# Determination of the biaxial strain in the (0001) plane required for a target minimum direct gap in CdPbI4 (P3m1)

The biaxial strain in the (0001) plane at which the minimum direct gap of CdPbI4 (P3m1) reaches 2.21 eV, within 0.01 eV, was determined from revPBE+D3(BJ) calculations performed with Quantum ESPRESSO. The available settings are restricted to 0, +1.2, +2.4 and +3.6 %.

The first calculation, performed at 0 %, yielded 2.29 eV.

The first run sat at the edge of the available settings and exceeded the target. The search therefore moved inward to +1.2 %, where the result was 2.22 eV. The target of 2.21 eV is thus met within the tolerance, and the search was concluded after two runs.